Task: find the thickness of a film with (10-10) faces at which the minimum direct gap of CdS (wurtzite) reaches 1.292 eV, within 0.020 eV. Calculations with PBE in VASP 6.6.1 answer this. Permitted settings for the runs are 7.3, 10.9, 14.5 and 18.2 Å. Intermediate values are not available.

Run 1 is at 14.5 Å: 1.357 eV. Above target, direction unknown. Next run at 10.9 Å: 1.453 eV.

Wrong direction. A run at 18.2 Å, on the other side, gives 1.295 eV. With this result inside the tolerance, the search ends. It took three runs.